Candidates: 12 films with (001) faces. Wanted: an ionisation energy of 6.924 eV, tolerance 0.100 eV. The ionisation energy is computed candidate by candidate with r2SCAN in GPAW.

Known band gaps from earlier calculations, listed by candidate:

```
candidate	crystal structure	film	band gap (eV)
HfTiO4(001)	C2/m	12.9 Å	3.605
CsI(001)	–	12 Å, Cs at the surface	4.544
Ge(001)	diamond	7.1 Å, H-capped	1.888
TiO2(001)	Pnma	13.5 Å	3.017
BiPO4(001)	Cmcm	3.6 Å	3.559
BaS(001)	rock salt	12.9 Å	2.468
LuVO4(001)	I4_1/a	11.0 Å	2.901
GaAs(001)	Pa-3	3.5 Å	1.956
ZnS(001)	P4_2/mnm	7.6 Å	3.138
PdPtAs4(001)	P2_1/c	6.0 Å	0.282
AlSiP3(001)	Pnma	12.1 Å	0.658
SiGeO4(001)	P2_1	7.0 Å	3.580
```

For films with (001) faces, earlier results link band gap and ionisation energy. A larger band gap mostly means a higher ionisation energy. The next candidate is chosen on that basis.

ZnS(001) is calculated first. It gives 6.410 eV. Too low. So the next pick has a larger band gap. HfTiO4(001), with 3.605 eV, gives 6.997 eV. This is the crystal that was looked for. The search ends here.